### Setting the lattice parameter b of Al3O4 (Imma) by variation of pressure

For Al3O4 (Imma), the pressure is sought at which the lattice parameter b equals 6.044 Å to within 0.003 Å. The lattice parameter b is calculated with r2SCAN using the unnamed plane-wave code. The accessible settings are limited to 0, 1.5, 3 and 6 GPa, and the answer is therefore confined to these values.

The initial run at 6 GPa returned 5.989 Å. Since the value so far is too low and pressure usually shortens the lattice parameters, the search continued with 3 GPa. This run gave 6.015 Å. A straight line through the last two runs reaches the target at about −0.3 GPa. The nearest available setting, 0 GPa, gave 6.045 Å. The target is thus met within the tolerance, and the search concludes.